Among 8 crystals with the cubic Laves structure that contain nickel, the aim was an elastic constant C11 of 203 GPa to within 6 GPa. Each candidate was calculated in turn with PBEsol in VASP 6.6.1.

The table below lists the formation energy of each candidate from earlier calculations.

| candidate | formation energy (eV/atom) |
|---|---|
| YNi2 | -0.4393 |
| LuNi2 | -0.5041 |
| ScNi2 | -0.5342 |
| ThNi2 | -0.3682 |
| HfNi2 | -0.5072 |
| CaNi2 | -0.1792 |
| NaNi2 | 0.3137 |
| TiNi2 | -0.3788 |

Earlier results for crystals with the cubic Laves structure that contain nickel showed that those with a higher formation energy mostly had a lower elastic constant C11, and this guided the choice. The elastic constant C11 of CaNi2, the first candidate, was 155 GPa. This was too low, so the next candidate had a lower formation energy: YNi2, at -0.4393 eV/atom. It gave 186 GPa. The result was below the target, so ScNi2 came next, at a lower formation energy of -0.5342 eV/atom. It gave 225 GPa. A straight line through the last two results put the target at a formation energy of about -0.4807 eV/atom. Of those left, LuNi2 came nearest, at -0.5041 eV/atom, and gave 204 GPa. With this result the crystal was identified, and the search was complete.